Selection from crystals that contain silver by Debye temperature

Calculations with EAM (LAMMPS 22 Jul 2025) were run on one candidate after the other to find which of 14 crystals that contain silver has a Debye temperature of 293 K, with a tolerance of 4 K.

The table that follows gives the mean atomic mass of each candidate, known in advance.

```
candidate	structure	mean atomic mass (u)
Cu2AgPt	R-3m	107.5
CoAg	WC type	83.4
Ti3Ag	Cu3Au type	62.9
CoAg	P-3m1	83.4
Al3NiAg	R3m	49.5
Co3Ni4Ag	P2/m	64.9
Ag2Pd7	P-31m	106.7
Co2Cu2Ag	C2/m	70.6
TaCuAgPt	Pmmm	136.9
AlAg	P-3m1	67.4
Fe6AgPt	P4/mmm	79.8
Al7Ag	Cmmm	37.1
CuAg	P2_1/m	85.7
Co2CuAg	P4mm	72.3
```

For crystals that contain silver, earlier results indicate that the Debye temperature is mostly lower where the mean atomic mass is higher. This relation was used to choose candidates.

1. To begin, TaCuAgPt is taken, giving a Debye temperature of 217 K.
2. Since the value is below the target, the next choice is CuAg, whose mean atomic mass is lower at 85.7 u. The result is 257 K.
3. Next, Al7Ag is chosen, since its mean atomic mass of 37.1 u lies nearest to 39.6 u, where a straight line through the last two results meets the target. It gives 350 K.
4. The linear estimate based on the last two results is a mean atomic mass of about 66.9 u. Of the candidates not yet calculated, AlAg (67.4 u) lies nearest and yields 261 K.
5. From a straight line through the two most recent results, the target corresponds to a mean atomic mass of roughly 56.5 u. The nearest remaining candidate, Ti3Ag (62.9 u), gives 296 K.

At 296 K, Ti3Ag meets the target, which completes the search after five runs.